The task is to find the pressure that brings the lattice parameter c of Zr2HfTiO8 (P2) to 5.77 Å, within 0.01 Å. Each run is a PET-OMAD-S calculation in UPET. Runs are available only at 0, 1.5, 3 and 6 GPa.

The search starts at 3 GPa, which gives 5.84 Å.

So far the value is too high. We know that pressure usually shortens the lattice parameters. The search therefore moves to 6 GPa. The result is 5.77 Å.

The target is reached at 6 GPa, with 5.77 Å. This took two runs.